Screening crystals that contain cobalt by formation energy

I searched 10 crystals that contain cobalt for a formation energy of 0.376 eV/atom, allowing 0.030 eV/atom. The calculations were made with PBEsol in SIESTA, one candidate after another.

The mean atomic mass is already known for every candidate and is listed below:

```
candidate          mean atomic mass (u)
TiInFeCo (F-43m)                  69.37
NbCo2 (CdI2 type)                 70.26
CoCuAg2 (P2/m)                    84.55
Al4GaCo5 (P4/mmm)                 47.23
TiCo (R-3m)                       53.40
Co3Sn2SeS (R3m)                   75.04
TlCoF3 (P4/mmm)                   64.06
CoNi3Si3Ge (Pm)                   48.99
SrCaCo8Sn4 (I422)                 76.71
CoNiAs2 (Pnnm)                    66.87
```

For crystals that contain cobalt, earlier results indicate that the formation energy is mostly higher where the mean atomic mass is higher. The choice of candidates followed this. The search began with Al4GaCo5, which gave -0.532 eV/atom. That is too low, so I took a crystal with a higher mean atomic mass next: CoNiAs2, with a mean atomic mass of 66.87 u. It gave -0.239 eV/atom. To bring the value up, the next crystal needed a higher mean atomic mass. I took SrCaCo8Sn4, with 76.71 u, and the result was -0.074 eV/atom. This value is too low. A higher mean atomic mass was called for, so I chose CoCuAg2, at 84.55 u, which gave 0.367 eV/atom. That result identifies the crystal I was looking for, and no further candidates were examined.